## Screening films with (11-20) faces for a target surface energy

Search among 12 films with (11-20) faces for a surface energy of 0.867 J/m², tolerance 0.060 J/m². Method: PET-OMAD-S in UPET, one candidate per run. Mean nearest-neighbour distance for each candidate, known from earlier calculations:

```
candidate          crystal structure   film  mean nearest-neighbour distance (Å)
SnGeSiC(11-20)                   R3m  7.5 Å                               2.0500
AuGe2SbTe5(11-20)               P3m1  8.5 Å                               2.7464
In2SbAs(11-20)                  P3m1  4.4 Å                               2.6463
Al2GaP3(11-20)                  P3m1  7.7 Å                               2.3314
ZrWC2(11-20)                   P-6m2  4.6 Å                               2.0840
Ga2InSbAs2(11-20)               P3m1  4.2 Å                               2.4830
MgHfIn2O6(11-20)               P-3m1  5.2 Å                               2.0486
GeSnPb3C3(11-20)                P3m1  7.9 Å                               2.2572
AlInP2(11-20)                    R3m  6.0 Å                               2.3869
Pb2SeS(11-20)                   R-3m  4.3 Å                               2.7318
MgAlGaO4(11-20)                  R3m  4.8 Å                               1.8273
NbSiC2(11-20)                    R3m  6.4 Å                               1.8917
```

For films with (11-20) faces, earlier results show a trend: those with a larger mean nearest-neighbour distance mostly have a lower surface energy. The search uses this. The first run is on ZrWC2(11-20). It gives 2.682 J/m². Above target. Next candidate: AuGe2SbTe5(11-20), whose mean nearest-neighbour distance is larger at 2.7464 Å. Result: 0.377 J/m². By a straight line through the last two results, the target lies near 2.6056 Å in mean nearest-neighbour distance. In2SbAs(11-20) is closest at 2.6463 Å. It gives 0.377 J/m². The value falls short. A crystal with a smaller mean nearest-neighbour distance should help. AlInP2(11-20), at 2.3869 Å, gives 0.851 J/m². AlInP2(11-20) meets the target with 0.851 J/m². The search took four runs.